## Determination of the thickness of a film with (11-20) faces at which Al2CS (R3m) attains a target electron affinity

Target: an electron affinity of 3.85 eV (tolerance 0.02 eV) for Al2CS (R3m), adjusted through the thickness of a film with (11-20) faces. Method: PBE, VASP 6.6.1. Calculations are available only at 3.5, 6.9, 10.4 and 13.8 Å.

At 3.5 Å, the first calculation yields 3.04 eV. An end setting was used first and its value is too low. Only one side is left to search, and 10.4 Å comes next, with 3.81 eV. The target has not yet been reached in this direction. A run further on, at 13.8 Å, gives 3.86 eV. The deviation from the target of 3.85 eV is within the tolerance, and the search ends after three runs.